Question: which of 13 crystals that contain yttrium has a formation energy of -1.07 eV/atom, within 0.10 eV/atom? Method: PBE in VASP 6.6.1, one candidate per run. Earlier calculations provide these values of the mean nearest-neighbour distance:

```
candidate,structure,mean nearest-neighbour distance (Å)
YO,rock salt,2.411
YNi2P2,I4/mmm,2.416
YAlGe,Cmcm,2.804
KYZr2O6,P4/mmm,2.217
YAl2Si2,P-3m1,2.601
YMgCdAu,F-43m,3.053
YNbO4,I4_1md,2.014
Y2HfO5,Cmcm,2.120
Y2TiO5,Cmcm,2.041
YReSi,P4/nmm,2.677
LaY4Mg5,P4/mmm,3.302
YAg2P2,I4/mmm,2.631
YPb2BiO6,Fm-3m,2.293
```

Earlier results for crystals that contain yttrium show that a larger mean nearest-neighbour distance mostly goes with a higher formation energy. This guides the choice of candidates. First candidate: Y2TiO5, with a formation energy of -3.39 eV/atom. This is too low. A crystal with a larger mean nearest-neighbour distance is next: YReSi, with 2.677 Å. It gives -0.49 eV/atom. By a straight line through the last two results, the target lies at a mean nearest-neighbour distance of about 2.550 Å. Among those not yet calculated, YAl2Si2 is closest, with 2.601 Å. Its result is -0.39 eV/atom. YAl2Si2 did not behave as the rule of thumb expects. Its result went further from the target. So the mean nearest-neighbour distance alone does not decide. As the result is too high, YO is calculated next, its mean nearest-neighbour distance of 2.411 Å being smaller. It yields -2.81 eV/atom. Too low. YNi2P2 is chosen next for its larger mean nearest-neighbour distance of 2.416 Å. The result is -1.03 eV/atom. The search ends with this crystal, after five runs. Its result is within the tolerance.